### Identifying, among crystals that contain nitrogen, a crystal of given minimum direct gap

The task is to find which of 11 crystals that contain nitrogen has a minimum direct gap of 5.7 eV, within 0.1 eV. The minimum direct gap is calculated for one candidate at a time with PW91 in GPAW. Structural relaxation preceded the calculations and was carried out with PBEsol. The candidates and their known mean atomic mass are listed below.

```
candidate   structure  mean atomic mass (u)
Al5GaN6          P31m                    24
AlGa4N5           I-4                    38
AlGaInN3       Cmc2_1                    42
ScGa2InN4        P3m1                    44
HfW2SnN4O4         Cm                    65
AlB5N6             R3                    14
Sc2InN3        I4/mmm                    41
GaAlN2             Pm                    31
ScAl2GaN4        P3m1                    28
AlGa7N8          P3m1                    39
CaGaTlN2           Cm                    68
```

The selection relies on a trend seen in earlier results for crystals that contain nitrogen: a higher mean atomic mass mostly accompanies a smaller minimum direct gap. The first calculation, for ScAl2GaN4, gives 3.2 eV. As the result lies below the target, AlB5N6 is chosen next for its lower mean atomic mass of 14 u. It yields 5.7 eV. This meets the target within the tolerance, and the crystal sought is thus identified.